We look for the biaxial strain in the (100) plane that brings the band gap of ZrSnPb2O6 (Amm2) to 4.40 eV within 0.03 eV, using PBE0@PBE in GPAW 26.7.0. Before these calculations, r2SCAN relaxes the crystal structures. The set of possible settings consists of -3, -2, -1 and 0 % and nothing in between.

We begin with 0 %. The result is 4.32 eV. We start at the end of the available settings, and the value comes out too low. The remaining settings all lie on one side, so we take -2 % next and find 4.61 eV.

A linear estimate puts the target at about -0.6 %. The closest available setting is -1 %, which yields 4.47 eV. We find no setting that satisfies the tolerance. The target 4.40 eV falls between the results of the adjacent settings -1 % and 0 %. The nearer one is -1 %, at 4.47 eV, and a straight line through both results crosses the target at about -0.5 %.